### Target substitution energy among point defects in crystals that contain iron

We look among 10 point defects in crystals that contain iron for a substitution energy of 1.120 eV within 0.070 eV, calculating one candidate after another with MACE-MPA-0 in MACE. The table lists the change in volume per atom of every candidate, as known from earlier calculations.

| candidate | crystal structure | defect | change in volume (%) |
|---|---|---|---|
| MnFeNi5Pt | Immm | Co-doped, cell of 32 atoms | −1.6 |
| Fe4Ni3Pt | Cmmm | Zn-doped, cell of 32 atoms | −0.9 |
| LaFe4P12 | Im-3 | Se-doped, cell of 34 atoms | 1.0 |
| FeCo2Si | Heusler | Ru-doped, cell of 32 atoms | 0.9 |
| KFeTe2 | C2/c | Cd-doped, +3% biaxial strain in the (010) plane, cell of 32 atoms | 0.7 |
| Fe2As | P4/nmm | Mn-doped, cell of 24 atoms | 0.0 |
| LiFeP | P4/nmm | Cu-doped, cell of 24 atoms | 1.7 |
| VFeRu2 | Heusler | Mo-doped, cell of 32 atoms | 0.7 |
| Li2Fe2AsP | P4mm | Se-doped, cell of 24 atoms | 0.6 |
| FeIr4 | I4/m | Al-doped, cell of 30 atoms | 0.4 |

Earlier results for point defects in crystals that contain iron show that those with a larger change in volume per atom mostly have a higher substitution energy. This guides the choice. For Co-doped MnFeNi5Pt, tried first, the substitution energy comes out at 0.488 eV. Too low. Next is Mn-doped Fe2As, whose change in volume per atom is larger (0.0 %). Result: −0.161 eV. Mn-doped Fe2As contradicts the rule of thumb, moving away from the target. The change in volume per atom is not all that counts, and the search goes on. Since the value is too low, Cu-doped LiFeP is tried next because of its larger change in volume per atom of 1.7 %. Its result is 1.103 eV. This crystal is therefore the answer, found after three runs.